For InAgCl4 (C2/m), the minimum direct gap depends on the biaxial strain in the (100) plane. The search seeks a minimum direct gap of 1.588 eV, within 0.005 eV. The calculations use FLEUR with LDA (VWN). The crystal structures had been relaxed with PBE+D3(BJ) before these calculations. Runs can be made at -1.5, -0.75, 0, +0.75 and +1.5 % only.

The first run is made at 0 %. The result is 1.642 eV. The value is above the target. The direction is not yet known, so a second run follows at −0.75 %. The result is 1.664 eV.

A linear estimate from the last two runs puts the target near +1.84 %. The closest setting is +1.5 %, which gives 1.589 eV. This is close enough to the target. The search took three runs in all.